Which of 9 films with (110) faces that contain arsenic reaches an ionisation energy of 5.163 eV within 0.030 eV? We answer this by calculating each candidate in turn with HSE06@PBE in GPAW. The structures come from a prior relaxation with PBE.

Earlier calculations give the band gap of each candidate, as the table lists.

\begin{tabular}{lrrr}
\hline
candidate & crystal structure & film & band gap (eV) \\
\hline
Ga5Sb3As2(110) & – & 11 Å, As at the surface & 0.837 \\
GaAs(110) & – & 10 Å, As at the surface & 1.425 \\
BAs(110) & zinc blende & 15.3 Å & 1.077 \\
MgSnAs2(110) & I-42d & 4.3 Å & 1.873 \\
Ga2AsP(110) & Pmc2\_1 & 6.9 Å & 2.013 \\
AlAs(110) & zinc blende & 22.3 Å & 1.640 \\
In5Sb2As3(110) & – & 11 Å, Sb at the surface & 0.836 \\
In2AsP(110) & – & 8 Å, As at the surface & 1.644 \\
Ga3Sb2As(110) & – & 13 Å, As at the surface & 0.806 \\
\hline
\end{tabular}

The choice follows a trend in earlier results for films with (110) faces that contain arsenic: a larger band gap usually comes with a higher ionisation energy.

Our first calculation, on MgSnAs2(110), returns 5.824 eV.

The result exceeds the target. We therefore pick BAs(110), whose band gap is smaller at 1.077 eV, and obtain 5.434 eV.

Since the value lies above the target, we choose a smaller band gap and calculate Ga3Sb2As(110) (0.806 eV), which gives 4.854 eV.

From a linear estimate, the target lies at a band gap of about 0.950 eV. Among the candidates left, Ga5Sb3As2(110) is closest with 0.837 eV, giving 4.896 eV.

The screening stops at this point. For the target of 5.163 eV, the results so far and the guiding rule call for a band gap between 0.837 eV and 1.077 eV. None of the candidates still untried lies in that interval. Of the crystals computed, Ga5Sb3As2(110) comes closest, with 4.896 eV.